Among 12 crystals that contain boron, I look for one with a minimum direct gap of 5.0 eV, within 0.3 eV, calculating one candidate at a time with G0W0@PBEsol in VASP. These values use structures that I first relax with rev-vdW-DF2.

I start from the known mean atomic mass of the candidates, listed here.

```
candidate	mean atomic mass (u)
BN (P-6m2)	12
BN (NiAs type)	12
B2PN (Pmm2)	17
ScBN2 (P3m1)	21
AlB3N4 (Pm)	14
BN (Fmm2)	12
Ga2B2PN3 (Pmm2)	29
AlBN2 (P3m1)	16
BN (P6_3/mmc)	12
BN (wurtzite)	12
Al2B2PN3 (Pmm2)	19
BN (zinc blende)	12
```

Among crystals that contain boron, a higher mean atomic mass mostly goes with a smaller minimum direct gap, according to earlier results. That guides which candidate I try. First comes BN (Fmm2). Its minimum direct gap is 6.2 eV. Since the result lies above the target, I pick AlB3N4, whose mean atomic mass is higher at 14 u. It gives 4.8 eV. That is within the tolerance, so this is the crystal the search was for.